Finding the biaxial strain in the (001) plane at which Si3Ge4Sn (P-43m) reaches a target mean nearest-neighbour distance

At which biaxial strain in the (001) plane does the mean nearest-neighbour distance of Si3Ge4Sn (P-43m) reach 2.496 Å, within 0.001 Å? I answer this with GFN1-xTB calculations in tblite 0.8.0. Runs are available at -2, -1, 0, +1 and +2 % and at no other settings.

Run one, at 0 %: 2.481 Å. My current result is too low, and stretching a crystal usually moves its atoms apart. I therefore chose +2 % and obtained 2.496 Å. This meets the target within the tolerance, which ends the search after two runs.